Control of the band gap of AlAgTe2 (I-42d) by biaxial strain in the (100) plane

HSE06 calculations with VASP locate the biaxial strain in the (100) plane giving AlAgTe2 (I-42d) a band gap of 2.03 eV (tolerance 0.01 eV). The accessible settings are restricted to -3, -1.5, 0, +1.5 and +3 %.

Starting at 0 % gives 2.07 eV. A second point is needed, as the value is too high and its trend unknown. At -1.5 %, it is 2.11 eV.

A straight line through the last two runs reaches the target at about +1.5 %. The nearest available setting, +1.5 %, gives 2.03 eV. With this result within tolerance, the search for 2.03 eV ends.